A search among films that contain potassium for a chosen electron affinity

The task is to identify, from 11 films that contain potassium, a crystal whose electron affinity equals 1.163 eV within 0.100 eV. I proceed candidate by candidate, calculating the electron affinity with PBEsol in VASP. The table below gives the mean nearest-neighbour distance for each candidate, as obtained in earlier calculations.

| candidate | crystal structure | film | mean nearest-neighbour distance (Å) |
|---|---|---|---|
| KInI2(010) | – | 12 Å, K at the surface | 3.340 |
| K2SeCl2O5(010) | – | 11 Å, Se at the surface | 1.804 |
| K4HgP2(11-20) | R-3m | 5.6 Å | 2.830 |
| KMgNiIO6(11-20) | P312 | 10.4 Å | 1.952 |
| K2HgO2(110) | I4/mmm | 8.3 Å | 2.230 |
| CsKPtC2(11-20) | – | 10 Å, Cs at the surface | 2.070 |
| KSbF6(001) | Fm-3m | 9.0 Å | 1.993 |
| KSr2AsI2(11-20) | P-6m2 | 6.7 Å | 3.168 |
| KLiZnS2(100) | I-4m2 | 3.9 Å | 2.412 |
| K2SCl2O5(010) | – | 11 Å, S at the surface | 1.783 |
| RbK2Cl3(110) | I4/mmm | 12.7 Å | 3.126 |

To choose among the candidates, I rely on a trend seen in earlier results for films that contain potassium: where the mean nearest-neighbour distance is larger, the electron affinity is mostly smaller.

1. I began with KLiZnS2(100), for which the electron affinity comes out as 2.154 eV.
2. This is too high, so I turned to a crystal with a larger mean nearest-neighbour distance: K4HgP2(11-20), whose mean nearest-neighbour distance is 2.830 Å. It gives 1.510 eV.
3. The straight line through the previous two points meets the target at a mean nearest-neighbour distance near 3.055 Å. I chose RbK2Cl3(110), at 3.126 Å, as the nearest remaining candidate and found 1.231 eV.

This crystal is the one sought, and three runs were enough to find it.